# A target mean nearest-neighbour distance sought within crystals with the Heusler structure

Which of 12 crystals with the Heusler structure has a mean nearest-neighbour distance of 2.86 Å, to within 0.02 Å? Candidates are calculated one after another with TPSS in VASP.

The values of the mean atomic mass, known beforehand for all candidates, are given in the table below.

| candidate | mean atomic mass (u) |
|---|---|
| AlGaNi2 | 53.52 |
| NiCu2Sn | 76.12 |
| BeAlCo2 | 38.47 |
| MnGaCo2 | 60.63 |
| VBeFe2 | 42.91 |
| MnAlNi2 | 49.83 |
| MnGaPd2 | 84.38 |
| ZrInCu2 | 83.28 |
| MnRh2Sn | 94.87 |
| MnGaPt2 | 128.71 |
| Ba2AgSb | 126.07 |
| MnAg2Sn | 97.35 |

In earlier results for crystals with the Heusler structure, those with a higher mean atomic mass have, for the most part, a larger mean nearest-neighbour distance. The selection of candidates takes this into account.

Calculated first, MnGaCo2 gives a mean nearest-neighbour distance of 2.45 Å.

Too low. The search turns to MnAg2Sn, whose mean atomic mass of 97.35 u is higher, and finds 2.86 Å.

This lies within the tolerance around the target of 2.86 Å, so this crystal is the one sought. The search required two runs.